## The share of Si replaced by Ga at which TiSi2 (Fddd) attains a specified distance to the site's neighbours

The distance to the site's neighbours of TiSi2 (Fddd) is to be brought to 2.7116 Å, within 0.0020 Å, by adjusting the share of Si replaced by Ga. All runs use PBE in VASP. Results can be obtained at 0, 4.17, 6.25 and 25 %. Intermediate or additional settings are not available.

The first run, at 4.17 %, gives 2.7068 Å. The value falls short of the target, and one run alone does not indicate the direction of change. A second run at 0 % yields 2.6773 Å. Since the previous step was in the wrong direction, the search turns to 6.25 %. The result is 2.7126 Å. The value is sufficiently close to the target of 2.7116 Å, and the search is complete after three runs. Interpolation between the calculated points gives about 5.89 % for a value of exactly 2.7116 Å.

The runs described above are collected in the table that follows, ordered as they were performed.

```
share replaced (%),mean distance to neighbours (Å)
4.17,2.7068
0,2.6773
6.25,2.7126
```